### Control of mean nearest-neighbour distance in PtS2 (CdI2 type) by biaxial strain in the (10-10) plane

The task is to find the biaxial strain in the (10-10) plane at which PtS2 (CdI2 type) has a mean nearest-neighbour distance of 2.427 Å, to within 0.001 Å. Calculations with rVV10, run in Quantum ESPRESSO, are used for this. Calculations are available only at the following settings: 0, +1, +2 and +3 %.

We begin at 0 %, which yields 2.432 Å. An extreme setting was used first, and the value it produced is above the target. Because no setting lies further out, the search proceeds inward to +2 %, which gives 2.427 Å. This agrees with the target of 2.427 Å to within the tolerance, which ends the search after two runs.